Here I determine, with PBE calculations in VASP, the pressure at which Fe2Co3Au3 (Pmmm) has a maximum atomic spin moment of 2.930 μB within 0.005 μB. My calculations cover 0, 4, 8 and 16 GPa and nothing else.

The first run, at 0 GPa, gives 2.980 μB. At the extreme setting used first, the computed value is too high. The remaining settings lie on a single side, and 8 GPa is taken next. It gives 2.933 μB. This result is within the tolerance, which ends the search after two runs.